### Screening crystals that contain selenium for a target minimum direct gap

The search covers 15 crystals that contain selenium and looks for a minimum direct gap of 0.433 eV, allowing 0.100 eV. Candidates are calculated singly with r2SCAN, using GPAW.

The following table gives the formation energy of the candidates, taken from calculations made earlier.

| candidate | structure | formation energy (eV/atom) |
|---|---|---|
| CdSeO4 | Pmn2_1 | −0.96 |
| Cd4Hg2Se3S3 | P3m1 | −0.60 |
| CsRbMgSe2 | P-4m2 | −1.00 |
| Zn2Cd4Se3S3 | P3m1 | −0.80 |
| In2Au2SeS3 | C2 | −0.45 |
| Sn4TeSe2S5 | Cm | −0.43 |
| TiSnSe4 | I-4 | −0.71 |
| La2ScAlSe6 | Fm-3m | −1.59 |
| MgCd2Hg3Se6 | P3m1 | −0.63 |
| Cd3Hg3Te5Se | P3m1 | −0.40 |
| KPH2SeO3 | Cm | −1.55 |
| MgCd2Se2S | P3m1 | −0.95 |
| Li2AgPSe4 | I-42m | −0.64 |
| MgPbTeSe | R3m | −0.86 |
| Cd3SeS2 | Imm2 | −0.80 |

The choice is guided by earlier results for crystals that contain selenium, where the minimum direct gap is mostly smaller when the formation energy is higher.

1. The first candidate is TiSnSe4, whose minimum direct gap comes out as 1.169 eV.
2. With the last result too high, In2Au2SeS3 is chosen next for its higher formation energy of −0.45 eV/atom. Its calculation gives 1.804 eV.
3. The result for In2Au2SeS3 moved away from the target, against the rule of thumb, which shows that formation energy is not all that matters. The search continues. With the last result too high, Cd3Hg3Te5Se is chosen next for its higher formation energy of −0.40 eV/atom. Its calculation gives 0.209 eV.
4. This is too low, so the next candidate should have a lower formation energy. The choice is Sn4TeSe2S5, whose formation energy is −0.43 eV/atom, and it gives 0.372 eV.

This crystal satisfies the target within the tolerance, which ends the search after four runs.